For BaPbO3 (Imma), the biaxial strain in the (001) plane is adjusted until the density comes to 7.683 g/cm³, within 0.020 g/cm³. The density is calculated with PBE in VASP 6.6.1. Runs are available only at 0, +0.8, +1.6 and +2.4 %.

At 0 %, the first run gives 7.879 g/cm³. So far the result is too high. Because stretching a crystal usually lowers its density, the search moved to +0.8 %. That run gave 7.798 g/cm³. From a straight line through the last two runs, the target lies at about +1.94 %. At +1.6 %, the nearest setting, the result is 7.719 g/cm³. The result is closer but not yet there. A run further on, at +2.4 %, gives 7.641 g/cm³. The search ends without a match. The target of 7.683 g/cm³ falls between the results for +1.6 % and +2.4 %. These are adjacent settings. Neither is within the tolerance. +1.6 % comes closest, at 7.719 g/cm³. Interpolating linearly gives about +1.97 %.